We ask at which share of Ti replaced by V the bulk modulus of TiN (rock salt) reaches 327.28 GPa, within 3.00 GPa, and answer this with calculations using PBEsol in VASP. Runs are available at 0, 25, 50, 75 and 100 % and at no other settings.

The first run, at 100 %, gives 345.35 GPa. With the first run at the edge of the range and its value too high, every remaining candidate lies on one side. The search turns to 50 % and obtains 319.69 GPa. From the last two runs, a linear estimate gives about 65 %. The nearest setting we can use is 75 %, which yields 332.35 GPa. The neighbouring settings 50 % and 75 % give results on either side of 327.28 GPa, but neither falls within the tolerance. The closer of the two is 75 %, with 332.35 GPa. A straight line between the two results reaches the target at about 65 %.